# Finding the pressure that gives In4SiO8 (C2/m) a chosen lattice parameter c

Calculations with PBEsol in VASP seek the pressure at which the lattice parameter c of In4SiO8 (C2/m) equals 10.00 Å, within 0.04 Å. Runs can be made at 0, 4, 8, 12 and 16 GPa only.

The first run is made at 0 GPa. The result is 10.08 Å. The last result was too high. In general, pressure usually shortens the lattice parameters. This led to 8 GPa as the next setting, with a result of 9.88 Å. A linear estimate from the last two runs puts the target near 3.2 GPa. The closest setting is 4 GPa, which gives 9.98 Å. This is within the tolerance, and the search ended.